Which of these 8 crystals of two elements has a minimum direct gap of 2.848 eV, within 0.070 eV? The minimum direct gap is calculated with revTPSS in VASP 6.6.1, one candidate at a time. Each crystal structure had first been relaxed with HSE06, and these calculations build on that.

Each candidate's mean atomic mass is already available, as listed here.

| candidate | structure | mean atomic mass (u) |
|---|---|---|
| ZnTe | R3m | 96.5 |
| GeN2 | Pa-3 | 33.5 |
| SnO2 | Pa-3 | 50.2 |
| ZrO2 | Pca2_1 | 41.1 |
| ZnS | R3m | 48.7 |
| Ta2O5 | Cmmm | 63.1 |
| ZnSe | R3m | 72.2 |
| Ta2O5 | Pbam | 63.1 |

Earlier results for crystals of two elements show that those with a higher mean atomic mass mostly have a smaller minimum direct gap, which helps guide the choice.

1. A first calculation for ZrO2 yields a minimum direct gap of 4.177 eV.
2. To bring the value down, a crystal with a higher mean atomic mass is needed. Ta2O5 (Cmmm), with a mean atomic mass of 63.1 u, gives 2.872 eV.

The result falls within the tolerance, so this crystal is the answer and no more candidates need checking.